Our task is to find, among 10 crystals that contain tungsten, a crystal whose formation energy is -0.5881 eV/atom, within 0.0300 eV/atom. We use PBE+D3(BJ) in GPAW 26.7.0 and calculate one candidate after another.

From earlier calculations we already know the mean nearest-neighbour distance of each candidate. Here they are:

| candidate | mean nearest-neighbour distance (Å) |
|---|---|
| WMo2S6 (Cm) | 2.4000 |
| NbWSeS3 (P3m1) | 2.4556 |
| TaW2MoS8 (Pmm2) | 2.4127 |
| WSnS4 (Pmma) | 2.4418 |
| W3MoTe2Se4S2 (Pm) | 2.5011 |
| NbWTe2SeS (P3m1) | 2.5848 |
| W3MoTe4Se4 (Cm) | 2.5952 |
| Ti2W2Se5S3 (Pm) | 2.4607 |
| TaW2MoS8 (P3m1) | 2.4202 |
| WTeSe (P3m1) | 2.6151 |

Here is a helpful pattern from earlier results: among crystals that contain tungsten, the mean nearest-neighbour distance and the formation energy mostly rise together. So we let the mean nearest-neighbour distance guide our choice.

First we calculate WMo2S6 and get a formation energy of -1.0022 eV/atom.

That is too low, so next we try a crystal with a larger mean nearest-neighbour distance: W3MoTe2Se4S2, whose mean nearest-neighbour distance is 2.5011 Å. It gives -0.5561 eV/atom.

The value is above the target. We move to a smaller mean nearest-neighbour distance and pick Ti2W2Se5S3, with 2.4607 Å, which gives -0.8482 eV/atom.

This search ends without finding the crystal we wanted. According to the results so far and the rule we used to choose candidates, its mean nearest-neighbour distance should lie between 2.4607 Å and 2.5011 Å. None of the untried candidates has a mean nearest-neighbour distance in that range. Over all three runs, the closest result was the one for W3MoTe2Se4S2, at -0.5561 eV/atom.